**Which of the crystals of space group R3 that contain germanium has the wanted maximum zone-centre phonon frequency without LO shift**

Among 10 crystals of space group R3 that contain germanium, one with a maximum zone-centre phonon frequency without LO shift of 361 cm⁻¹, within 20 cm⁻¹, is sought. Calculations with MACE-MPA-0 in MACE are run one candidate at a time.

The following table lists the candidates with their mean atomic mass, known beforehand.

| candidate | mean atomic mass (u) |
|---|---|
| Mg4SiGeSn2O12 | 31.4 |
| Cu4SiGeSn2O12 | 39.2 |
| Co3PdSi3Ge | 55.0 |
| Si3Ge3N8 | 29.6 |
| Pd3RuSi3Ge | 72.2 |
| ZnCuGe2O6 | 37.0 |
| Mg2TiGeSe6 | 64.3 |
| Pt3RuSi3Ge | 105.4 |
| Mg2NbGeO6 | 31.0 |
| Ni3RuSi3Ge | 54.3 |

Among crystals of space group R3 that contain germanium, a higher mean atomic mass mostly goes with a lower maximum zone-centre phonon frequency without LO shift. This follows from earlier results and guides the search.

The first candidate is Pd3RuSi3Ge. Its maximum zone-centre phonon frequency without LO shift comes out at 279 cm⁻¹. Too low. A crystal with a lower mean atomic mass is next. Co3PdSi3Ge has 55.0 u and gives 371 cm⁻¹. This is the crystal we were looking for. No more candidates are needed.